Exercise: which of 11 films with (11-20) faces has an ionisation energy of 4.3 eV, within 0.1 eV? The ionisation energy is calculated one candidate at a time with PBEsol in VASP. From earlier calculations, the candidates have the following band gap:

```
candidate,crystal structure,film,band gap (eV)
Si3Sn(11-20),R3m,"4.0 Å, H-capped",1.965
Hf2CoAuSn2(11-20),R3m,4.4 Å,0.154
CdSiCS(11-20),P3m1,8.3 Å,0.627
MgGeO3(11-20),R-3,7.4 Å,2.633
AlGa2AsP2(11-20),P3m1,5.9 Å,0.291
CdTe(11-20),wurtzite,4.6 Å,2.283
GeSn4Te4Se(11-20),R3m,6.5 Å,0.292
Al2CuSiN4(11-20),P-6m2,6.3 Å,0.431
MgZnNF(11-20),P-6m2,7.0 Å,1.417
Ga3In2P5(11-20),R3m,4.0 Å,1.751
In4As2PN(11-20),R3m,4.1 Å,1.550
```

For films with (11-20) faces, earlier results indicate that the ionisation energy is mostly higher where the band gap is larger. The choice of candidates follows this trend.

1. The first run concerns In4As2PN(11-20) and gives 5.4 eV.
2. The value exceeds the target, so the choice moves to a smaller band gap. AlGa2AsP2(11-20) (0.291 eV) gives 5.4 eV.
3. This result is too high. A crystal with a smaller band gap is tried next. That is Hf2CoAuSn2(11-20), with a band gap of 0.154 eV. It gives 4.2 eV.

Since this agrees with the target 4.3 eV, the crystal sought has been found.